This report follows a search among 11 point defects in crystals that contain sulfur. The target is a maximum gap near the Fermi level of 0.23 eV within 0.05 eV, and we calculate each candidate with PBE in SIESTA 5.4.2.

Earlier calculations give the distance to the site's neighbours for each candidate, as the table lists.

| candidate | crystal structure | defect | mean distance to neighbours (Å) |
|---|---|---|---|
| Cd5TeSe2S2 | I-4m2 | 10% Ga | 2.7044 |
| HfZnCu2S4 | I-4 | Ag-doped, cell of 32 atoms | 2.5304 |
| CdS2 | Pa-3 | 12.5% Cl | 2.7469 |
| BPS4 | I-4 | Ge-doped, cell of 30 atoms | 2.4273 |
| Zn3P2S8 | P-4n2 | Al-doped, cell of 26 atoms | 2.3031 |
| Cd3Se2S | R3 | As-doped, cell of 24 atoms | 2.6339 |
| Pb2SeS | P4/nmm | 25% P | 3.0330 |
| Zr3HfS8 | Pm | Ta-doped, cell of 24 atoms | 2.5582 |
| Be3HgS4 | Cm | 8.33% Ga | 2.4703 |
| Zn3CdSeS3 | P3m1 | Mg-doped, +3% biaxial strain in the (0001) plane, cell of 32 atoms | 2.4911 |
| ZnCd3Se2S2 | Pm | 16.7% In, +1.2% biaxial strain in the (001) plane | 2.6841 |

The choice follows a trend from earlier results for point defects in crystals that contain sulfur: where the distance to the site's neighbours is larger, the maximum gap near the Fermi level is mostly smaller.

We start with As-doped Cd3Se2S, which gives 0.58 eV. We are above the target and move to a larger distance to the site's neighbours: Cd5TeSe2S2 with 10% Ga, at 2.7044 Å, yields 0.39 eV. By linear estimate from the last two results, the target lies near a distance to the site's neighbours of 2.7638 Å. The closest remaining candidate, CdS2 with 12.5% Cl at 2.7469 Å, gives 1.15 eV. CdS2 with 12.5% Cl does not follow the rule of thumb: its result moves away from the target. Other factors besides distance to the site's neighbours play a part, and we keep searching. We are above the target and move to a larger distance to the site's neighbours: Pb2SeS with 25% P, at 3.0330 Å, yields 0.25 eV. This crystal is the one the search looks for, so it ends here.